This record follows a search through 12 films that contain sulfur for an ionisation energy of 4.20 eV, within 0.05 eV. Each candidate is calculated in turn with PBE, using GPAW.

Earlier calculations give the mean nearest-neighbour distance for every candidate, as shown in the following table.

| candidate | crystal structure | film | mean nearest-neighbour distance (Å) |
|---|---|---|---|
| GaCuS2(110) | I-42d | 9.5 Å | 2.279 |
| Zn3Te2S(100) | I-4m2 | 4.2 Å | 2.437 |
| NaBiS2(11-20) | R-3m | 4.1 Å | 2.589 |
| TiCu4S4(001) | I-42m | 16.0 Å | 2.309 |
| CdZnS2(11-20) | R3m | 6.0 Å | 2.354 |
| Pb5TeS4(010) | C2/m | 8.6 Å | 2.777 |
| SrS(110) | rock salt | 8.5 Å | 2.894 |
| Zn3Se2S(110) | – | 12 Å, S at the surface | 2.390 |
| Si5S2O8(001) | – | 9 Å, S at the surface | 1.678 |
| CdS(10-10) | wurtzite | 10.9 Å | 2.501 |
| Mg3Cd3Te2SeS3(10-10) | P31m | 6.5 Å | 2.513 |
| ZnHg2SeS2(11-20) | P3m1 | 8.3 Å | 2.449 |

Earlier results for films that contain sulfur show that those with a larger mean nearest-neighbour distance mostly have a lower ionisation energy. This guides the choice of the next candidate.

The first candidate is Zn3Te2S(100), whose ionisation energy comes out at 5.25 eV. Since the result exceeds the target, the next choice is SrS(110), whose mean nearest-neighbour distance of 2.894 Å is larger. It yields 4.21 eV. That matches the target of 4.20 eV, so this crystal is the one sought.